## The share of Si replaced by Ge at which Pt2Si (P-62m) reaches a chosen volume per atom

The volume per atom of Pt2Si (P-62m) depends on the share of Si replaced by Ge, and the task is to find the setting at which it equals 15.35 Å³ within 0.05 Å³. All calculations use r2SCAN in VASP. Only the settings 0, 33.3, 66.7 and 100 % are available for the runs.

At 0 %, the first run gives a value of 14.60 Å³.

The search began at one of the two extreme settings, and the value obtained there was too low. This leaves only the settings on a single side as options, and 33.3 % was run next. It gave 14.86 Å³.

The last two runs define a straight line that crosses the target at about 96 %. Of the available settings, 100 % is closest, and it yields 15.49 Å³.

The target is enclosed by the runs at 33.3 % and 100 %. A calculation at 66.7 %, which lies between them, gives 15.23 Å³.

Between the neighbouring settings 66.7 % and 100 %, the result passes through the target of 15.35 Å³, but neither setting itself lies within the tolerance. A straight line between their results suggests the target would be reached at about 82 %. The closest actual result is that of 66.7 %, namely 15.23 Å³.